# Matching a chosen ionisation energy within films that contain cobalt

An ionisation energy of 5.339 eV, to within 0.050 eV, is wanted from among 9 films that contain cobalt. The ionisation energy is worked out in GPAW with PBEsol, one crystal at a time.

Values of mean nearest-neighbour distance for the candidates come from earlier calculations and are given below.

| candidate | crystal structure | film | mean nearest-neighbour distance (Å) |
|---|---|---|---|
| MgCoF4(010) | Cmmm | 6.6 Å | 1.954 |
| CoMoSi(110) | half-Heusler | 7.8 Å | 2.304 |
| CoIrSi2(100) | P2_1 | 4.6 Å | 2.329 |
| CoSbO4(110) | Imma | 6.3 Å | 1.885 |
| AlCoO3(11-20) | R-3 | 4.8 Å | 1.815 |
| CoAgO2(11-20) | R-3m | 8.5 Å | 1.915 |
| CoNiCuRu(100) | I-4m2 | 3.6 Å | 2.332 |
| CdCoF4(010) | Cmmm | 6.9 Å | 2.067 |
| ScCoTe(110) | half-Heusler | 4.2 Å | 2.337 |

Earlier results for films that contain cobalt show that those with a larger mean nearest-neighbour distance mostly have a lower ionisation energy. This guides the choice here, though the rule is drawn from films that contain cobalt only.

For ScCoTe(110), the first candidate, the ionisation energy is 3.507 eV. Too low. The next candidate should have a smaller mean nearest-neighbour distance, so AlCoO3(11-20) (1.815 Å) is tried. It gives 5.953 eV. Joining the last two points with a straight line gives a mean nearest-neighbour distance near 1.946 Å. MgCoF4(010), with 1.954 Å, is nearest among the rest and gives 5.338 eV. That result meets the target of 5.339 eV, and the search stops after three runs.